**Finding the biaxial strain in the (010) plane that sets the mean nearest-neighbour distance of ZrTiSn2 (Pmn2_1)**

For ZrTiSn2 (Pmn2_1), the biaxial strain in the (010) plane is changed until the mean nearest-neighbour distance is 2.7660 Å, within 0.0010 Å. All runs are done with LDA in CP2K 2026.2. Only the values -2.25, -1.5, -0.75 and 0 % can be sampled in the calculations.

The search begins at -2.25 %, which gives 2.7442 Å.

The value is too low at this point. We moved to -1.5 %, since stretching a crystal usually moves its atoms apart. The new value is 2.7494 Å.

The step went the right way. Going further, to 0 %, gives 2.7655 Å.

This value is close enough to the target. The search is complete after three runs.